The task is to find the biaxial strain in the (010) plane at which Zn4S3O (Cm) has a minimum direct gap of 0.52 eV, give or take 0.02 eV. We use PBE+D3(BJ) in VASP and try one setting after another. Only -2.4, -1.2, 0, +1.2 and +2.4 % are available as settings for the runs, and any answer must be chosen from among them.

The first run is made at 0 % and gives a value of 0.79 eV. That lies above the target, and one run alone cannot tell us the direction. A second run at +2.4 % gives 0.52 eV. The result lies within the tolerance, which means the search is finished. Reaching 0.52 eV took two runs.